A crystal with an effective hole mass of 0.854 mₑ within 0.040 mₑ is sought among 14 crystals of four elements. The calculations, performed one candidate at a time, employ rev-vdW-DF2 in CP2K 2026.2. The band gap of each candidate, known from earlier calculations, is listed below.

| candidate | band gap (eV) |
|---|---|
| ZnAlInSe4 (I-4) | 1.343 |
| HfSiGe4N8 (C2/m) | 0.855 |
| GeBi3SbS7 (P3m1) | 0.485 |
| SiSnS2F2 (Pmn2_1) | 1.170 |
| Al3GaInSb5 (Cm) | 0.409 |
| Al2GaAs2P (Imm2) | 1.451 |
| K2CuAsCl6 (Fm-3m) | 0.357 |
| GePbSeS (Pm) | 0.622 |
| GeBi3SbTe7 (P3m1) | 0.363 |
| SrSiS2F2 (Pmn2_1) | 2.157 |
| Zn3TeSeS (Imm2) | 0.843 |
| BaYSe2F (P4/mmm) | 1.464 |
| Al2Ga2SbAs3 (P-4m2) | 0.495 |
| LiGaSeS (I2_12_12_1) | 2.292 |

Earlier results for crystals of four elements show that those with a larger band gap mostly also have a larger effective hole mass. This tendency guides the choice of candidates.

The first candidate is GeBi3SbS7, with a calculated effective hole mass of 0.322 mₑ. The result being too low, the search proceeds to SiSnS2F2, whose band gap of 1.170 eV is larger. It returns 1.181 mₑ. From a straight line through the last two results, a band gap of about 0.909 eV is expected to meet the target. The remaining candidate nearest to this is HfSiGe4N8, at 0.855 eV, giving 0.398 mₑ. Based on the results obtained so far and the rule guiding the search, the desired crystal would be expected to have a band gap between 0.855 eV and 1.170 eV. None of the remaining candidates falls within this interval, so the search concludes without a match after three runs. The closest result was that of SiSnS2F2, at 1.181 mₑ.